**Density of Si3Ge4Sn (Amm2) as a function of biaxial strain in the (001) plane**

We look for the biaxial strain in the (001) plane that gives Si3Ge4Sn (Amm2) a density of 4.42 g/cm³, to within 0.01 g/cm³. Each run is a PBE calculation in VASP. The choice of settings is fixed. Calculations can be done at -3, -2, -1 and 0 %, and at no other values.

First try: -3 %. This gives 4.48 g/cm³. We know that stretching a crystal usually lowers its density. The current value is too high. This points to -2 % as the next setting. The result is 4.42 g/cm³. It meets the tolerance. In total the search took two runs.